We want to find the pressure at which Al2PN (P3m1) has a density of 2.832 g/cm³, within 0.020 g/cm³. The runs are done with PBE, using GPAW. The calculations are limited to a fixed set of settings, namely 0, 5, 10, 15 and 20 GPa, and no values in between are available.

A first run at 0 GPa yields 2.678 g/cm³. The value so far is too low. Since pressure raises the density, the next setting should lie on the side this indicates, and so we take 10 GPa, which gives 2.893 g/cm³. If we draw a straight line through the last two points, it meets the target near 7.2 GPa. We take 5 GPa, the closest setting we have, and obtain 2.791 g/cm³. No available setting meets the tolerance. The target of 2.832 g/cm³ lies between the results for the neighbouring settings 5 GPa and 10 GPa, yet both miss it by too much. The nearest is 5 GPa, with 2.791 g/cm³, and linear interpolation places the target at roughly 7.0 GPa.

The table below lists every run described above, in the order in which they were made.

| pressure (GPa) | density (g/cm³) |
|---|---|
| 0 | 2.678 |
| 10 | 2.893 |
| 5 | 2.791 |